Among 11 single layers that contain sulfur, we look for one whose ionisation energy comes to 6.372 eV within 0.030 eV, calculating the ionisation energy with PW91 in SIESTA 5.4.2 for one candidate after another. The band gap of each candidate is already known from earlier calculations and is listed in the following table.

| candidate | band gap (eV) |
|---|---|
| Bi2Sb2Te3S3 | 0.725 |
| ZrTiSnS6 | 0.438 |
| ZrHfPtS6 | 1.313 |
| Zr2HfS6 | 1.156 |
| TiSn2S6 | 0.531 |
| GeSn3Se7S | 0.515 |
| HfPt2S6 | 1.513 |
| InS | 2.024 |
| WMoS4 | 1.672 |
| ZrTiPtS6 | 0.900 |
| TiSnS4 | 0.000 |

Earlier results for single layers that contain sulfur show that those with a larger band gap mostly have a lower ionisation energy. This guides the choice among the candidates. A first calculation, for Bi2Sb2Te3S3, gives 5.586 eV. To raise the result, a crystal with a smaller band gap is chosen, namely TiSnS4 at 0.000 eV, and it yields 6.552 eV. This is too high, so a crystal with a larger band gap comes next: ZrTiSnS6, whose band gap is 0.438 eV. It gives 6.424 eV. A linear estimate through the last two points gives a band gap of about 0.616 eV for the target. The remaining candidate closest to this is TiSn2S6, with 0.531 eV, and the calculation gives 6.346 eV. This meets the target 6.372 eV within the tolerance, and the search among the crystals concludes after four runs.